The question was at which biaxial strain in the (10-10) plane the density of NiAs (NiAs type) comes to 8.001 g/cm³, within 0.020 g/cm³. I answered it by calculations with r2SCAN in VASP. Only the settings -1.5, 0, +1.5 and +3 % can be run, and no values in between.

I began at 0 %, which gave 7.886 g/cm³.

With the result too low, I relied on the fact that stretching a crystal usually lowers its density. That points towards -1.5 %, which gave 7.992 g/cm³. With this result the target is met within the tolerance, after two runs.